# Screening crystals that contain platinum for a target Fermi velocity

Question: which of 10 crystals that contain platinum reaches a Fermi velocity of 5.0 ×10⁵ m/s, to within 0.2 ×10⁵ m/s? Candidates are run one after another with WC in Quantum ESPRESSO. The structures used here come from an earlier relaxation with PBE.

The table below gives the known mean atomic mass of each candidate.

| candidate | mean atomic mass (u) |
|---|---|
| NiPt (P4/mmm) | 126.9 |
| Ni2PdPt (P4mm) | 104.7 |
| PtW3 (Cu3Au type) | 186.7 |
| PtTe2 (CdI2 type) | 150.1 |
| PtSb (NiAs type) | 158.4 |
| FePt (P4/mmm) | 125.5 |
| NiPtRu2 (P4mm) | 114.0 |
| PtBi (NiAs type) | 202.0 |
| Ni3Pt (Cu3Au type) | 92.8 |
| CoNi2Pt (P4mm) | 92.8 |

Since earlier results for crystals that contain platinum show a higher mean atomic mass mostly going with a higher Fermi velocity, the search follows that pattern when choosing candidates.

Starting with NiPtRu2, we get 3.7 ×10⁵ m/s. Since that is too low, we pick FePt, whose mean atomic mass is higher at 125.5 u. Its result is 5.0 ×10⁵ m/s. So this is the crystal we were looking for.